### Biaxial strain in the (0001) plane as a means of setting the mean nearest-neighbour distance of ScInO3 (R32)

For ScInO3 (R32), the question is which biaxial strain in the (0001) plane brings the mean nearest-neighbour distance to 2.1233 Å, within 0.0020 Å. This is answered by calculations with RPBE in SIESTA. Runs are limited to -4.5, -3, -1.5 and 0 %, and no intermediate settings are available.

Starting at 0 %, we obtain 2.1384 Å. So far the value is too high. It is known that stretching a crystal usually moves its atoms apart. The search therefore moves to −1.5 %, which gives 2.1227 Å. The target value is thus reached within the tolerance, and the search ends at this point. Between the runs, the value 2.1233 Å itself would correspond to roughly −1.44 %.